Which of 11 point defects in crystals that contain bromine has a maximum gap near the Fermi level of 3.11 eV, within 0.10 eV? We calculated the maximum gap near the Fermi level one candidate at a time with PBE in Quantum ESPRESSO 7.5. From earlier calculations, the candidates have the following values of distance to the site's neighbours.

```
candidate,crystal structure,defect,mean distance to neighbours (Å)
Na4Br3Cl,Pm-3m,16.7% Te,3.1036
RbKIBr,P4/mmm,25% Ba,3.3757
Tl3Br2Cl,P-6m2,"Zn-doped, −2.4% biaxial strain in the (0001) plane, cell of 24 atoms",2.9793
NaBr,rock salt,"Cl-doped, cell of 32 atoms",2.9257
KBr,R-3m,"Te-doped, −2.4% biaxial strain in the (111) plane, cell of 32 atoms",3.4490
CdBiS2Br,C2/m,"As-doped, cell of 30 atoms",2.7579
RbBr,rock salt,25% S,3.4830
Rb2SnBr6,Fm-3m,16.7% Te,2.8054
InBiPBr,–,"25% S, sheet",2.6144
LaSeBr,Pnma,12.5% S,3.3708
Sr2BrN,R-3m,"O-doped, cell of 28 atoms",2.6759
```

Among point defects in crystals that contain bromine, a larger distance to the site's neighbours has mostly gone with a larger maximum gap near the Fermi level in earlier results, and this guides which candidate to try.

Starting with Rb2SnBr6 with 16.7% Te, we obtain 1.63 eV. The value is below the target, and the next candidate therefore has a larger distance to the site's neighbours. For LaSeBr with 12.5% S, with 3.3708 Å, the result is 1.46 eV. The result for LaSeBr with 12.5% S moved away from the target, against the rule of thumb, so the distance to the site's neighbours is clearly not all that counts. We continued the search nonetheless. Since the result is too low, we chose RbBr with 25% S, whose distance to the site's neighbours is larger at 3.4830 Å, and obtained 3.23 eV. A straight line through the last two results puts the target at a distance to the site's neighbours of about 3.4754 Å. Of the remaining candidates, Te-doped KBr (3.4490 Å) comes nearest, and it gives 3.05 eV. This lies within the tolerance around the target of 3.11 eV, so this crystal is the one sought, found after four runs.